For Na3SbAs2Cl2 (Fmm2), I searched for the pressure that gives a lattice parameter b of 11.09 Å within 0.03 Å, using calculations with LDA in CP2K 2026.2. Only 0, 1.5, 3, 4.5 and 6 GPa could be used as settings in my runs.

My first run, at 0 GPa, gave 11.76 Å.

The value so far was too high. Since pressure usually shortens the lattice parameters, I moved to 3 GPa, which gave 11.34 Å.

From a linear estimate based on the last two runs, the target should be at about 4.8 GPa. I ran the closest available setting, 4.5 GPa, and got 11.20 Å.

A straight line through the last two runs reaches the target at about 5.7 GPa. The nearest setting I could use was 6 GPa, and it gave 11.08 Å.

The run at 6 GPa gave 11.08 Å, which is close enough to 11.09 Å. In total I needed four runs.

I have collected every run in the following table, keeping the order in which they were done.

```
pressure (GPa)  b (Å)
0               11.76
3               11.34
4.5             11.20
6               11.08
```